The task is to find the biaxial strain in the (100) plane at which GaAsP2Se6 (P2_1) has a minimum direct gap of 1.614 eV, to within 0.010 eV. The calculations use PBE0@PBE in GPAW. Before the calculations, each structure was relaxed using PBEsol. Only the settings -2, -1, 0, +1 and +2 % are available for runs.

The search begins at 0 %, with a result of 1.641 eV. The result exceeds the target. A second run at −1 % is needed to see the trend, and it yields 1.578 eV. The target of 1.614 eV falls between the results for −1 % and 0 %. These are neighbouring settings, and no setting between them is available. Neither result is close enough. The nearest is 0 %, with 1.641 eV, and a straight line between the two results reaches the target at roughly −0.4 %.